**Dependence of the in-plane stress of InAlN2 (P3m1) on biaxial strain in the (0001) plane**

This section determines the biaxial strain in the (0001) plane required for InAlN2 (P3m1) to reach an in-plane stress of −1.681 GPa within 0.300 GPa. All runs were performed in SevenNet at the SevenNet-0 level. Only the settings -1, -0.5, +0.5 and +1 % can be used for the runs.

The first setting tested was +1 %, giving 3.138 GPa. Because more stretching needs more tensile stress, a result that is too high indicates on which side the next setting lies. +0.5 % was therefore run, giving 1.603 GPa. From a straight line through the last two points, the target is expected at approximately −0.57 %, so the nearest available setting, −0.5 %, was used next, giving −1.669 GPa. This is within the tolerance of the target, and the search was ended after three runs.